In this exercise, the strain along [001] under uniaxial stress is varied until the volume per atom of NaH (rock salt) lies within 0.02 Å³ of 13.98 Å³. The volume per atom is calculated with PBEsol in Quantum ESPRESSO 7.5. For this exercise, the available settings are limited to -2.4, -1.2, 0, +1.2 and +2.4 %.

A first calculation at 0 % yields 13.78 Å³. So far the result is too low, and it is known that stretching a crystal usually gives it more volume. The search therefore continues with +1.2 % and obtains 13.88 Å³. The last two runs, joined by a straight line, point to about +2.4 %. At +2.4 %, the nearest setting available, the result is 13.97 Å³. The target of 13.98 Å³ is now met within the tolerance, and the search is complete.